Selecting one of the films that contain phosphorus by its ionisation energy

The search looks among 9 films that contain phosphorus for one with an ionisation energy of 5.991 eV, to within 0.020 eV. Candidates are calculated one after the other with HSE06@PBE in GPAW. Structural relaxation was done beforehand with PBE, a different method from that of the calculations themselves.

The following values of band gap come from earlier calculations on the candidates.

```
candidate,crystal structure,film,band gap (eV)
AlB2AsP2(11-20),P3m1,8.7 Å,1.215
GaPSe4(100),I-4,12.0 Å,2.206
AlGa2As2P(100),Imm2,4.0 Å,2.573
Al2Ga2SbP2N(11-20),–,"8 Å, N at the surface",2.002
AlInAsP(11-20),R3m,4.1 Å,2.631
Mg2PBr(11-20),R3m,12.7 Å,1.728
AlInP2(11-20),R3m,4.1 Å,2.805
Al2GaInP4(010),Cm,6.0 Å,1.258
Al2GaAs2P(010),Imm2,18.0 Å,1.687
```

Earlier results for films that contain phosphorus show that those with a larger band gap mostly have a higher ionisation energy. This guides the choice of the next candidate.

1. The search starts with AlGa2As2P(100), whose ionisation energy comes out as 5.914 eV.
2. To bring the value up, a crystal with a larger band gap is chosen: AlInP2(11-20), at 2.805 eV. It gives 6.205 eV.
3. A straight line through the last two results puts the target at a band gap of about 2.634 eV. Among the crystals left, AlInAsP(11-20) comes nearest, at 2.631 eV, and gives 5.990 eV.

With this result the target is met, and the search among the crystals is complete.